### Selection of a crystal with a chosen maximum zone-centre phonon frequency without LO shift from crystals that contain titanium

Which of 9 crystals that contain titanium has a maximum zone-centre phonon frequency without LO shift of 633.0 cm⁻¹, within 10.0 cm⁻¹? The maximum zone-centre phonon frequency without LO shift is calculated with PET-OMat-S in UPET, one candidate at a time.

For each candidate, the bulk modulus is already available from previous calculations.

```
candidate            bulk modulus (GPa)
Ti3VSi4 (Pmmm)                      140
TiTa3NbC5 (Imm2)                    299
TiCr2Mo (Heusler)                   201
ZrHfTi2N4 (P4/mmm)                  258
Ti2GaFe3 (P6_3/mmc)                 161
Ti2Ta2VN5 (I4mm)                    286
TiNbGe4 (F222)                      125
TiCo4W (F-43m)                      214
TiMn6Al3As3 (P-6m2)                 131
```

Previous results for crystals that contain titanium relate the two properties. Those with a higher bulk modulus mostly have a higher maximum zone-centre phonon frequency without LO shift, and this directs the choice.

1. TiCr2Mo is calculated first and gives a maximum zone-centre phonon frequency without LO shift of 295.1 cm⁻¹.
2. To raise the value, a candidate with a higher bulk modulus is taken: TiTa3NbC5, at 299 GPa. The result is 633.7 cm⁻¹.

The result matches the target of 633.0 cm⁻¹ within the tolerance. This crystal is the one looked for.